The pressure at which Si5Ge3 (Cm) reaches the wanted lattice parameter c

The aim was a lattice parameter c of 6.626 Å for Si5Ge3 (Cm), within 0.008 Å, by adjusting the pressure. All runs were SevenNet-l3i5 calculations in SevenNet 0.13.0. The set-up only allows runs at 0, 2, 4, 6 and 8 GPa, so I can't check any intermediate values.

At 0 GPa, the starting point, the result was 6.790 Å.

So far the value had come out too high. As pressure usually shortens the lattice parameters, the sensible next step was 4 GPa, and that run gave 6.686 Å.

Going by a straight line through the two most recent runs, the target should lie near 6.3 GPa. I used the nearest available setting, 6 GPa, which gave 6.643 Å.

That was the right direction but not far enough. Continuing to 8 GPa gave 6.603 Å.

None of the available settings gets within the tolerance. The target of 6.626 Å sits between the results for 6 GPa and 8 GPa, adjacent settings, and the better of them is 6 GPa with 6.643 Å. A linear interpolation suggests the target would be reached at about 6.8 GPa.